# Matching a prescribed minimum direct gap within crystals of space group P3m1

Calculations with PBEsol in GPAW, carried out for one candidate at a time, are used to find which of 11 crystals of space group P3m1 has a minimum direct gap of 2.19 eV within 0.08 eV.

Earlier calculations give the mean nearest-neighbour distance of each candidate, as listed in the following table.

```
candidate     mean nearest-neighbour distance (Å)
ZnCd2Te3                                   2.7120
CsRbHfF6                                   2.2265
MgCd2Te2Se                                 2.7067
Al2CS                                      2.0362
Al2InSb2As                                 2.5882
Zn2Pb2Te2SeS                               2.5699
Mg3ZnO4                                    1.9757
Sn4TeSe4S3                                 2.6597
ZnCd2Se3                                   2.5331
AlGa4InAs6                                 2.4784
BaTiCO                                     2.0725
```

Earlier results for crystals of space group P3m1 show that those with a larger mean nearest-neighbour distance mostly have a smaller minimum direct gap. This trend guides the choice of candidates. For the first candidate, BaTiCO, the calculation gives 1.24 eV. As the result falls short of the target, the next candidate has a smaller mean nearest-neighbour distance. This is Mg3ZnO4, at 1.9757 Å, which gives 2.14 eV. This crystal thus meets the target of 2.19 eV within the tolerance and ends the search after two runs.